I wanted to find the biaxial strain in the (100) plane at which Sn (I4_1/amd) had a Fermi velocity of 13.32 ×10⁵ m/s, to within 0.02 ×10⁵ m/s, and ran LDA calculations in CP2K 2026.2 to find it. Runs were possible at -0.8, 0, +0.8 and +1.6 % and at no other settings.

Starting at +0.8 %, I got 13.06 ×10⁵ m/s. Too low, and one point was not enough to know the direction. A second run at 0 % gave 13.20 ×10⁵ m/s. From a linear estimate based on the last two runs, the target lay at about -0.69 %. I used -0.8 %, the nearest setting available, and got 13.32 ×10⁵ m/s. The result was within the tolerance, which ended the search after three runs.